# Looking through crystals that contain silicon for a given minimum direct gap

The question is which of 15 crystals that contain silicon has a minimum direct gap of 1.796 eV, within 0.100 eV. I calculated the minimum direct gap for one candidate at a time, with PBEsol in VASP.

The mean nearest-neighbour distance of every candidate is already known from earlier calculations. I have listed them below.

| candidate | mean nearest-neighbour distance (Å) |
|---|---|
| Li4SiCS6 (C2) | 2.07 |
| TiSiN2O (Cc) | 1.71 |
| SiGe2SnO8 (Imm2) | 1.85 |
| SnSiO4 (I4_1/a) | 1.74 |
| ZrSiO4 (I4_1md) | 1.81 |
| HfSiGe2O8 (C2/m) | 1.85 |
| ScTaSi2O8 (I-4m2) | 1.70 |
| Si3Ge (Pm) | 2.36 |
| ZrNb2Si3O12 (P1) | 1.69 |
| MgSiN2 (I-42d) | 1.84 |
| Si2C3 (I-4m2) | 1.81 |
| ZrSiO4 (C2/m) | 1.76 |
| VCoSi (half-Heusler) | 2.32 |
| Si2GeSnO8 (P2) | 1.80 |
| Si9Sn (I-4m2) | 2.38 |

The choice was guided by earlier results for crystals that contain silicon. In those, a larger mean nearest-neighbour distance mostly came with a smaller minimum direct gap.

Si9Sn came first. Its minimum direct gap is 0.159 eV. That is too low. So the next candidate has a smaller mean nearest-neighbour distance: Li4SiCS6, at 2.07 Å. It gives 1.538 eV. Too low, so I picked SiGe2SnO8, whose mean nearest-neighbour distance is smaller at 1.85 Å. Its result is 1.748 eV. That settles it, after three runs in total.